**Choosing one of the crystals of three elements by its volume per atom**

The question here was which of the 14 crystals of three elements reaches a volume per atom of 14.21 Å³ to within 0.80 Å³. I used r2SCAN in VASP and calculated the candidates one after the other. The table below lists the mean atomic mass of each candidate, which was already known.

```
candidate          mean atomic mass (u)
Ga3In5Te8 (C2)                    112.8
Rb2Pd3Se4 (Fddd)                   89.6
Sc2CdO4 (R3m)                      38.0
InCuTe2 (I-42d)                   108.4
Sc3GaO (Pm-3m)                     44.1
Si3Ge2C5 (R3m)                     29.0
TaNb3C4 (C2/m)                     63.5
Bi4S3O3 (P2/m)                     98.0
Hf5Pt3Si8 (Pm)                    106.4
AlCuS2 (I-42d)                     38.7
ZrWS4 (Pc)                         67.2
CoPtW2 (Pmm2)                     155.4
SrGa2Te4 (Cccm)                   105.4
Ge3Te2Se (I4/mmm)                  92.0
```

My choice was guided by a trend in earlier results for crystals of three elements: those with a higher mean atomic mass mostly also have a larger volume per atom.

The search started with Hf5Pt3Si8, whose volume per atom turned out to be 16.32 Å³.

Since the result was above the target, I moved to a lower mean atomic mass and tried Bi4S3O3 (98.0 u), which gave 20.80 Å³.

The result for Bi4S3O3 moved away from the target, against the rule of thumb, so the mean atomic mass is clearly not all that matters. I continued the search anyway. To bring the result down, I went to ZrWS4, which has a lower mean atomic mass (67.2 u). Its result was 19.32 Å³.

The value was too high. I therefore picked Sc3GaO, with a lower mean atomic mass of 44.1 u, and got 16.43 Å³.

Because the result was too high, I looked for a lower mean atomic mass and chose Sc2CdO4 at 38.0 u. I got 13.43 Å³.

This crystal matches the target of 14.21 Å³ within the tolerance, which ended my search.